Target: a lattice parameter b of 4.1812 Å for In2AsP (Pm), within 0.0100 Å. To get there, the share of In replaced by Al is changed and each run is calculated in the unnamed code with PBEsol. Calculations are limited to 0, 16.7, 50, 83.3 and 100 %.

Beginning with 83.3 %, the value comes out at 3.9900 Å. With the value below target, the next run goes to 100 % to see the trend. It gives 3.9418 Å. On a linear estimate the target lies at about 17 %. The closest setting that can be run is 16.7 %: 4.1818 Å. Target reached, and the search ends after three runs.